Using PET-MAD-S 1.6+D3(BJ) in UPET 0.3.1, we searched for the share of In replaced by Al at which In4SbAsP2 (Pmm2) has a density of 5.3 g/cm³, within 0.1 g/cm³. Only 0, 25, 50, 75 and 100 % are available as settings for the runs.

A first calculation at 100 % yields 3.3 g/cm³. An extreme setting was tried first. It gave a value that was too low, which left settings on one side only. The second run, with 75 %, gave 3.9 g/cm³. From a straight line through the last two results, the target lies at about 17 %. At 25 %, the closest setting, the value is 4.9 g/cm³. A straight line through the last two runs reaches the target at about 5 %. The nearest available setting is 0 %, which gives 5.3 g/cm³. This is within the tolerance, and the search ends.